Among 8 crystals that contain cadmium, one with a formation energy within 0.0600 eV/atom of -0.8364 eV/atom is sought. Calculations with MACE-MPA-0 in MACE are run for one candidate at a time. For each candidate, the volume per atom is already known from earlier calculations:

| candidate | volume per atom (Å³) |
|---|---|
| Mg3CdO4 (P-4m2) | 13.260 |
| CaZn2CdO4 (P3m1) | 14.939 |
| MgCdHg4O6 (P3m1) | 17.280 |
| Mg2CdAu (Heusler) | 19.210 |
| Mg6Cd2Hg2TeSeS8 (Pm) | 25.964 |
| ZnCdGe4O10 (Amm2) | 11.808 |
| Cd4Te3Se (P-43m) | 35.020 |
| MnCdTe2 (P-4m2) | 34.820 |

Earlier results for crystals that contain cadmium show that those with a larger volume per atom mostly have a higher formation energy. This guides the choice of candidates.

Starting with ZnCdGe4O10, the calculation gives -1.6126 eV/atom. With the result too low, Mg2CdAu follows, having a larger volume per atom of 19.210 Å³. It gives -0.3509 eV/atom. A linear estimate from the last two results gives a volume per atom of about 16.362 Å³. With 17.280 Å³, MgCdHg4O6 is the closest of the remaining crystals, and it yields -0.8280 eV/atom. This is the crystal that was looked for, so the search ends here.